For 11 crystals of space group Pm, a band gap of 1.82 eV is sought, within 0.10 eV. One candidate at a time is calculated, using PBE0 in VASP. Before these calculations, the structures had been relaxed with PBEsol.

The table below gives the known mean atomic mass of every candidate.

```
candidate     mean atomic mass (u)
SiGe4SnN8                     39.2
Ta2NbSbO10                    52.6
Al10Sb5As2P3                  56.1
Al4SbAs2P                     51.3
SiGe15                        69.8
HfTi2GeO8                     39.6
ZrSi2N4                       29.1
TaSbO5                        54.7
Ta2NbVO10                     47.6
YMgGaSnN4                     44.7
AlGa2InAs4                    72.6
```

The choice is guided by earlier results for crystals of space group Pm. In these, a higher mean atomic mass mostly went with a smaller band gap.

The first choice is ZrSi2N4, with a result of 4.04 eV. The value is too high. The next candidate, Al4SbAs2P, has a higher mean atomic mass (51.3 u). For it, 2.04 eV is obtained. A linear estimate points to a mean atomic mass of about 53.7 u. Among the remaining crystals, TaSbO5 is closest (54.7 u). For it, 3.60 eV is found. The result for TaSbO5 moved away from the target. This goes against the rule of thumb. So the mean atomic mass is not all that counts. The search is continued. To lower the result, we choose a higher mean atomic mass. The candidate AlGa2InAs4 (72.6 u) gives 1.78 eV. This crystal meets the requirement. The search is finished after four runs.